Which of 11 crystals of space group P-4m2 that contain fluorine has a volume per atom of 20.14 Å³ (tolerance 0.30 Å³)? Candidates are evaluated sequentially with PBE in VASP. The following table lists the known mean atomic mass of each candidate.

| candidate | mean atomic mass (u) |
|---|---|
| InH2F3 | 28.97 |
| Sc2H3F3 | 18.74 |
| SbAsF2 | 58.67 |
| Lu3F2 | 112.58 |
| Y2F3 | 46.96 |
| Lu2SiNF2 | 71.67 |
| WCl2F4 | 47.25 |
| Lu2YF3 | 82.64 |
| La2Bi2S4OF | 85.90 |
| Zr3Si2F | 58.14 |
| CuGe2F4 | 40.69 |

Earlier results for crystals of space group P-4m2 that contain fluorine show that a higher mean atomic mass mostly accompanies a larger volume per atom. This trend guides the choice of candidates.

The search starts with CuGe2F4: 13.58 Å³. The value falls short of the target. La2Bi2S4OF, whose mean atomic mass is higher at 85.90 u, is calculated next. It gives 22.39 Å³. The last two points, taken as linear, give a mean atomic mass of about 74.35 u for the target. The nearest remaining candidate, Lu2SiNF2 with 71.67 u, gives 13.67 Å³. A linear estimate in mean atomic mass gives about 82.23 u. The best match left is Lu2YF3 (82.64 u), with 20.27 Å³. This is the crystal that was sought, and the search ends.